We ask at which pressure the minimum direct gap of MoSeS (P-6m2) reaches 0.94 eV, within 0.01 eV, and answer this with LDA calculations in CP2K 2026.2. Runs are available at 0, 1, 2 and 3 GPa and at no other settings.

Our first calculation was done at 0 GPa. It yields 0.89 eV. Because the first run was already at a limit of the range and came out too low, the remaining choices all fall on one side. 2 GPa was next in line and produced 0.97 eV. From a straight line through the last pair of results, the target should be reached near 1.2 GPa. The nearest setting available to us is 1 GPa, and it yields 0.94 eV. This is within the tolerance of the target value, so the search ends here after three runs.